The search described below seeks the biaxial strain in the (001) plane at which NaLaTi2O6 (I-42m) has a mean nearest-neighbour distance of 2.0527 Å, within 0.0020 Å, with every run done with MS2 in VASP 6.6.1. Runs are available at -2.4, -1.2, 0, +1.2 and +2.4 % and at no other settings, which means the setting in question can only be one of these.

The search begins at +1.2 %, where the result is 2.0676 Å.

It is known that stretching a crystal usually moves its atoms apart. With the current value too high, this pointed the search toward −1.2 %, and the run there gave 2.0515 Å.

Since the value is within the tolerance, the search ends at this run, having used two runs in total.